Using r2SCAN in the unnamed plane-wave code, we search 13 crystals of two elements for one with a density of 5.537 g/cm³, allowing a deviation of 0.400 g/cm³. Candidates are calculated one at a time.

We already have the mean atomic mass for all candidates, as listed below.

```
candidate,mean atomic mass (u)
PtRu2 (CdI2 type),132.4
TaSi (rock salt),104.5
Ta2Se5 (C2/c),108.1
VSi2 (Fddd),35.7
La2Pb (P6_3/mmc),161.7
ZrS2 (P2_1/c),51.8
Au5Sn (F-43m),183.9
In4Au (Ccce),131.2
IrRu3 (P-6m2),123.9
PbSe (zinc blende),143.1
TaAs (WC type),127.9
Cd3P2 (Ia-3),79.8
NiCu2 (Immm),61.9
```

Earlier results for crystals of two elements show that those with a higher mean atomic mass mostly have a higher density. We use this to guide the choice of the next candidate.

First, we calculate Ta2Se5. The result is 7.244 g/cm³.

Since the result is above the target, we look for a lower mean atomic mass. Cd3P2, at 79.8 u, gives 5.589 g/cm³.

This crystal is the one we were looking for, so the search ends after two runs.